This section searches for the strain along [001] under uniaxial stress that gives Si2C3 (I-4m2) a transverse strain of 0.034 %, with a tolerance of 0.007 %. All runs use Tersoff, as implemented in LAMMPS. Calculations are available only at -2.4, -1.2, +1.2 and +2.4 %.

We start at −2.4 %, which gives 0.053 %. The value so far is too high. Since a crystal that is stretched in one direction usually shrinks across it, the next setting is +1.2 %, which gives −0.019 %. The last two runs, joined by a straight line, point to about −1.5 %. At −1.2 %, the nearest available setting, the result is 0.019 %. The search ends without a match. Settings −2.4 % and −1.2 % are neighbours and bracket 0.034 %, yet both results fall outside the tolerance. The nearest result is 0.019 %, from −1.2 %, and a straight line between the two gives the target at roughly −1.7 %.